The elastic constant C11 across crystals of space group R3 that contain tin and the search for a chosen value

Calculations with PET-OMat-S in UPET are used to search 15 crystals of space group R3 that contain tin for one whose elastic constant C11 comes to 159 GPa, allowing a deviation of 5 GPa, with one candidate calculated at a time.

Earlier calculations have already provided the mean nearest-neighbour distance for every candidate, and these values are collected below.

| candidate | mean nearest-neighbour distance (Å) |
|---|---|
| Ru4Ge3Sn | 2.5075 |
| Fe2SnPbO6 | 2.0522 |
| MnZnSn2O6 | 2.0735 |
| Ge3Sn3N8 | 1.9070 |
| Si11Sn | 2.3816 |
| Co3NiSn4 | 2.6140 |
| Hf3Sn3N8 | 2.0571 |
| Ge7Sn5 | 2.5863 |
| Zr3Nb3SnSb | 2.8111 |
| Ni3RuSn4 | 2.6609 |
| Ir3RuSn4 | 2.7527 |
| Mg2GeSnO6 | 1.9766 |
| Li2WSnO6 | 1.9670 |
| CrCuSn2O6 | 2.0491 |
| Ti3Nb3SnSb | 2.7074 |

For crystals of space group R3 that contain tin, earlier results indicate that a larger mean nearest-neighbour distance mostly comes with a lower elastic constant C11. This relation is used to direct the search. The search opens with Hf3Sn3N8, for which the elastic constant C11 comes to 190 GPa. Since this is too high, a crystal with a larger mean nearest-neighbour distance is taken next: Si11Sn, with a mean nearest-neighbour distance of 2.3816 Å, which gives 156 GPa. This crystal thus meets the target of 159 GPa, which concludes the search.